We want the volume per atom of MoAsBr (R3m) to be 20.244 Å³, within 0.040 Å³. The question is which pressure gives this. Calculations with r2SCAN+rVV10 in VASP answer it. The runs can be done at 0, 0.5, 1 and 2 GPa. No other settings are possible.

Start with 0 GPa. The calculation returns 20.684 Å³.

The value so far is too high. We know that pressure lowers the volume per atom. So the next setting is 1 GPa, on the side this points to. It gives 20.262 Å³.

This value is close enough to the target of 20.244 Å³. The search stops here.